Using PBE+D3(BJ) in GPAW, we calculate the formation energy of 11 crystals of space group Pm one at a time until one reaches −0.8522 eV/atom, within 0.0300 eV/atom.

What we know beforehand is the mean atomic mass of every candidate, listed here:

| candidate | mean atomic mass (u) |
|---|---|
| TaNbPt2Se7S | 104.1 |
| Sb4Te3Se3 | 110.7 |
| HfSn3Se4S4 | 81.6 |
| Mo3SnTe8 | 118.9 |
| In3SbTe3Se3 | 108.6 |
| TiSnTe2S2 | 81.0 |
| HfWSe2S2 | 97.4 |
| NbW3Te4S4 | 106.9 |
| HfPtSe3S | 107.1 |
| ReMo3S8 | 60.9 |
| ZrVAs2Cl2 | 60.5 |

Among crystals of space group Pm, a higher mean atomic mass has mostly gone together with a higher formation energy in earlier results. This trend, which we apply only within crystals of space group Pm, guides our choice.

For the first candidate, Mo3SnTe8, the calculation gives −0.1368 eV/atom. The result is too high, so we pick ReMo3S8, which has a lower mean atomic mass of 60.9 u. Its calculation gives −0.8698 eV/atom. This crystal satisfies the target of −0.8522 eV/atom, which ends the search.